For Pt (fcc), the pressure is sought that gives a density of 21.89 g/cm³ to within 0.05 g/cm³. Each setting is evaluated with rSCAN in GPAW. Runs can be carried out at 0, 5, 10 and 15 GPa, and at no other settings.

Starting at 15 GPa, the calculation returns 22.20 g/cm³. As the result is too high and pressure raises the density, the search moves to 5 GPa. That run gives 21.51 g/cm³. According to a linear estimate from the last two runs, the target lies at about 10.5 GPa. A run at the nearest available setting, 10 GPa, gives 21.86 g/cm³. In total three runs were needed, as this result falls within the tolerance.